# Dependence of the mean nearest-neighbour distance of Al2GaIn3As3P3 (Cm) on strain along [001] under uniaxial stress

The target is a mean nearest-neighbour distance of 2.4142 Å for Al2GaIn3As3P3 (Cm), within 0.0007 Å. The corresponding strain along [001] under uniaxial stress is located by a sequence of PBEsol calculations in VASP 6.6.1. Within the present scheme, calculations are possible exclusively at -3, -2, -1 and 0 %.

The search begins at 0 %, where the value is 2.4283 Å. The current value is too high. It is known that stretching a crystal usually moves its atoms apart. The search therefore moves to -1 %, which yields 2.4233 Å. A straight line through the last two runs reaches the target at about -2.8 %. The nearest available setting, -3 %, gives 2.4143 Å. The target, 2.4142 Å, is thus reached within the tolerance after three runs.